**Selection by mean nearest-neighbour distance among crystals that contain niobium**

The aim is to find which of 11 crystals that contain niobium has a mean nearest-neighbour distance of 2.0311 Å, within 0.0200 Å. The mean nearest-neighbour distance is calculated for one candidate at a time with PBEsol in SIESTA 5.4.2.

The following table gives the known mean atomic mass of every candidate.

```
candidate	structure	mean atomic mass (u)
Nb3Si5Ge4C4	Pm	47
NbBiO4	Cmmm	61
TaNbSi2	R-3m	83
ZrNbSi2	Pmc2_1	60
Nb4VSi	P4/mcc	75
BaNb2O6	P-31m	47
NbSe	Pm-3m	86
NbInC2	P6_3mc	58
Y2TaNbO8	P1	48
NbCoRuMo	Pmmm	87
TaNb2VO8	P2/m	45
```

The choice was guided by a trend found in earlier results for crystals that contain niobium: where the mean atomic mass is higher, the mean nearest-neighbour distance is mostly larger as well. The first candidate is NbCoRuMo, with a calculated mean nearest-neighbour distance of 2.6751 Å. To lower the result, a candidate with a lower mean atomic mass is selected: Y2TaNbO8 (48 u), giving 2.0327 Å. Its value lies within the tolerance, and it is thus the crystal sought.